Selecting a crystal from crystals with the hcp structure by its shear modulus

The aim is to find, among 14 crystals with the hcp structure, a crystal with a shear modulus of 60.6 GPa, accepted within 7.0 GPa. Each candidate is calculated separately with PBEsol, using VASP. Before the search begins, the mean nearest-neighbour distance of each candidate is taken from earlier calculations and listed in the table that follows.

| candidate | mean nearest-neighbour distance (Å) |
|---|---|
| Lu | 3.348 |
| Ag | 2.865 |
| Tc | 2.685 |
| Au | 2.860 |
| Hf | 3.089 |
| Fe | 2.377 |
| Co | 2.435 |
| Re | 2.731 |
| Sr | 4.191 |
| La | 3.645 |
| Ti | 2.840 |
| Ir | 2.707 |
| Cu | 2.523 |
| Ba | 4.336 |

Among crystals with the hcp structure, a larger mean nearest-neighbour distance has mostly gone with a lower shear modulus in earlier results. This trend guides the choice of candidates. Starting with Lu, the calculated shear modulus is 35.5 GPa. To bring the value up, the next candidate should have a smaller mean nearest-neighbour distance. The choice is Hf, at 3.089 Å, which gives 56.2 GPa. This value matches 60.6 GPa within the tolerance, so this crystal is the one that was looked for.